## Finding a crystal with a chosen band gap among crystals of space group R3

The task is to pick, from 11 crystals of space group R3, a crystal whose band gap is 2.01 eV, give or take 0.20 eV. Each candidate is calculated in turn with rSCAN, using GPAW. The atomic positions and cell shapes come from an earlier relaxation with PBE. The table below lists the mean atomic mass of each candidate, which is already known:

```
candidate   mean atomic mass (u)
LaLuAl2O6                  46.38
AlGa3O6                    33.21
AlGa2InO6                  37.72
GaIn3O6                    51.02
FeRe3Si4                   90.85
AlIn3O6                    46.74
Li2TaNbS6                  48.01
Mn3FeSi4                   41.62
Al2GaInO6                  33.45
LiTiSnSbO6                 39.13
Mg2SiSnO6                  29.14
```

When we choose among the candidates, a pattern from earlier results helps. In crystals of space group R3, those with a higher mean atomic mass mostly have a smaller band gap. We begin the search with Al2GaInO6. The result is 3.61 eV. Since the value exceeds the target, the next candidate should have a higher mean atomic mass. The calculation for Li2TaNbS6, whose mean atomic mass is 48.01 u, gives 1.03 eV. A linear estimate from the last two results suggests a mean atomic mass of about 42.48 u. Among the crystals still left, Mn3FeSi4 is nearest, at 41.62 u. Its result is 0.00 eV. Against our expectation, Mn3FeSi4 lands further from the target. This reminds us that the mean atomic mass is not the whole story. We carry on with the search. Since the value is too low, a crystal with a lower mean atomic mass is chosen next. This is AlGa2InO6, with 37.72 u, and it gives 3.04 eV. From a straight line through the two most recent results, we aim for a mean atomic mass of about 39.04 u. The nearest candidate left is LiTiSnSbO6, at 39.13 u, and the calculation gives 1.96 eV. We can stop here: this crystal meets the target of 2.01 eV.